**Determination of the strain along [0001] under uniaxial stress required for a target mean nearest-neighbour distance in Al2AsP (R3m)**

The aim was to identify the strain along [0001] under uniaxial stress at which Al2AsP (R3m) has a mean nearest-neighbour distance of 2.425 Å, within 0.002 Å. To this end, PBE calculations were carried out with GPAW. Runs can be performed only at the settings -1.5, 0, +1.5 and +3 %, and no intermediate values are accessible.

At 0 %, a value of 2.412 Å was obtained.

The value obtained so far was too low. Since stretching a crystal usually moves its atoms apart, the search moved to +1.5 %, which gave 2.424 Å. The deviation from the target of 2.425 Å is smaller than the tolerance, and the search was stopped at this point.